We look for a substitution energy of 1.5 eV, within 0.1 eV, among 13 copper-doped crystals, calculating one candidate at a time with PBEsol in VASP 6.6.1.

We start from the distance to the site's neighbours values of the candidates, which come from earlier calculations:

```json
[
  {"candidate": "TiNiSi4", "crystal structure": "P4/mmm", "defect": "Cu-doped, cell of 24 atoms", "mean distance to neighbours (Å)": 2.391},
  {"candidate": "Al2O3", "crystal structure": "R-3c", "defect": "Cu-doped, cell of 40 atoms", "mean distance to neighbours (Å)": 1.986},
  {"candidate": "ZnS", "crystal structure": "P6_3mc", "defect": "Cu-doped, cell of 36 atoms", "mean distance to neighbours (Å)": 2.268},
  {"candidate": "CoNiSi4", "crystal structure": "P4/mmm", "defect": "Cu-doped, cell of 24 atoms", "mean distance to neighbours (Å)": 2.373},
  {"candidate": "LuFe2", "crystal structure": "cubic Laves", "defect": "Cu-doped, cell of 24 atoms", "mean distance to neighbours (Å)": 2.537},
  {"candidate": "Al6Ni2IrRu3", "crystal structure": "P4mm", "defect": "Cu-doped, cell of 24 atoms", "mean distance to neighbours (Å)": 2.593},
  {"candidate": "NbAl2Ru", "crystal structure": "I-4m2", "defect": "Cu-doped, cell of 32 atoms", "mean distance to neighbours (Å)": 2.760},
  {"candidate": "Ag5IO6", "crystal structure": "R-3c", "defect": "Cu-doped, cell of 24 atoms", "mean distance to neighbours (Å)": 2.607},
  {"candidate": "ZnSe", "crystal structure": "zinc blende", "defect": "Cu-doped, cell of 32 atoms", "mean distance to neighbours (Å)": 2.380},
  {"candidate": "LiAl2AgPd4", "crystal structure": "R-3m", "defect": "Cu-doped, cell of 32 atoms", "mean distance to neighbours (Å)": 2.784},
  {"candidate": "Pt2Si", "crystal structure": "I4/mmm", "defect": "Cu-doped, cell of 24 atoms", "mean distance to neighbours (Å)": 2.669},
  {"candidate": "CoNiB2", "crystal structure": "C2/m", "defect": "Cu-doped, cell of 24 atoms", "mean distance to neighbours (Å)": 2.178},
  {"candidate": "ZnCdTeSe", "crystal structure": "R3m", "defect": "Cu-doped, cell of 28 atoms", "mean distance to neighbours (Å)": 2.445}
]
```

In earlier results for copper-doped crystals, the substitution energy mostly falls as the distance to the site's neighbours rises, so a larger distance to the site's neighbours points to a lower substitution energy. This guides our choice.

1. Starting with Cu-doped LuFe2, we get a substitution energy of 0.3 eV.
2. This lies below the target. A crystal with a smaller distance to the site's neighbours comes next, namely Cu-doped TiNiSi4 (2.391 Å), and the result is 1.5 eV.

This crystal meets the target within the tolerance, and the search ends after two runs.